I go through 12 crystals with the zinc-blende structure one by one, calculating the Debye temperature with PBE in Quantum ESPRESSO, until one is within 20.0 K of 551.1 K.

The candidates with their known mean atomic mass:

| candidate | mean atomic mass (u) |
|---|---|
| AlP | 29 |
| InAs | 95 |
| CdTe | 120 |
| InSb | 118 |
| TaC | 96 |
| HgSe | 140 |
| GaSb | 96 |
| AlAs | 51 |
| ScN | 29 |
| BAs | 43 |
| NbC | 52 |
| GaAs | 72 |

Earlier results for crystals with the zinc-blende structure show that those with a higher mean atomic mass mostly have a lower Debye temperature. I use this to choose the next candidate.

I begin with AlAs and get 384.1 K. The result is too low. Next is AlP, with a mean atomic mass of 29 u, which is lower. It gives 543.7 K. This is the crystal I was looking for, and the search ends after two runs.